Worked example: tuning the volume per atom of RbCa4AsO3 (P-6m2) through the strain along [0001] under uniaxial stress

Using UPET and PET-OMat-S, we search for the strain along [0001] under uniaxial stress at which RbCa4AsO3 (P-6m2) reaches a volume per atom of 24.765 Å³ within 0.030 Å³. Calculations are available only at the following settings: -1.6, -0.8, 0, +0.8 and +1.6 %.

We begin at 0 % and obtain 25.093 Å³. So far the result is too high. We know that stretching a crystal usually gives it more volume. Following that, the next run uses −0.8 % and yields 24.924 Å³. A straight line through the last two runs reaches the target at about −1.55 %. The nearest available setting is −1.6 %, which gives 24.769 Å³. Since this result is within the tolerance of the target, no further run is needed.